# Finding the pressure that gives TiN (rock salt) the wanted Fermi velocity

Using PBEsol in VASP, we look for the pressure at which the Fermi velocity of TiN (rock salt) equals 7.62 ×10⁵ m/s to within 0.01 ×10⁵ m/s. Keep in mind that calculations are available only at 0, 3, 6 and 12 GPa, so the answer has to be one of these settings.

The calculation at 3 GPa comes out at 7.40 ×10⁵ m/s. Too low. To learn which direction helps, we make a second run at 0 GPa and obtain 7.32 ×10⁵ m/s. A straight line through the last two runs reaches the target at about 11.2 GPa. The nearest available setting is 12 GPa, which gives 7.62 ×10⁵ m/s. The target is met within the tolerance, and the search is complete.